Selection from crystals that contain carbon by bulk modulus

To identify which of 14 crystals that contain carbon reaches a bulk modulus of 179.7 GPa within 6.0 GPa, the bulk modulus is calculated candidate by candidate with PET-OMat-S as implemented in UPET 0.3.1.

Values of the formation energy are available from earlier calculations for all candidates and are collected in the table below.

| candidate | formation energy (eV/atom) |
|---|---|
| Si2Ge2PbC5 (R3m) | 0.48 |
| Si4PbC5 (I-4) | 0.13 |
| Ta6CN2 (P-31m) | -0.84 |
| Ti2VCN2 (P3m1) | -1.30 |
| Co3C (R-3c) | 0.12 |
| Si3Ge2C3 (Fmm2) | 0.28 |
| NbWMoC3 (Amm2) | -0.20 |
| Ta4Nb3C7 (R-3m) | -0.59 |
| SrHfC4 (C2/m) | -0.01 |
| TiTaAl2C4 (C2/m) | -0.14 |
| HfTiC2 (P6_3mc) | -0.40 |
| Zr3Al2W3C4 (P-3m1) | -0.43 |
| Ta5AlC6 (P-3m1) | -0.48 |
| HfVWC2 (R3m) | -0.45 |

In earlier results for crystals that contain carbon, crystals with a higher formation energy were mostly found to have a lower bulk modulus, and this was taken into account in choosing the next candidate.

1. The first candidate is Ti2VCN2, for which a bulk modulus of 265.8 GPa is obtained.
2. The value is too high, and Ta4Nb3C7, having a higher formation energy of -0.59 eV/atom, is therefore examined. It gives 301.7 GPa.
3. The rule of thumb is not borne out by Ta4Nb3C7, whose result lies further from the target. Factors other than the formation energy are evidently involved, and further candidates are calculated. To lower the result, a crystal with a higher formation energy is selected: Si3Ge2C3 (0.28 eV/atom). Its calculation yields 147.8 GPa.
4. From a straight line through the last two points, the target is expected near a formation energy of 0.10 eV/atom. Among those remaining, Co3C (0.12 eV/atom) is nearest, and its calculation gives 213.3 GPa.
5. The last two results, joined by a straight line, indicate a formation energy of approximately 0.20 eV/atom. The candidate closest to this, Si4PbC5 (0.13 eV/atom), gives 178.6 GPa.

This crystal is therefore the one that was sought, and the search was concluded after five runs.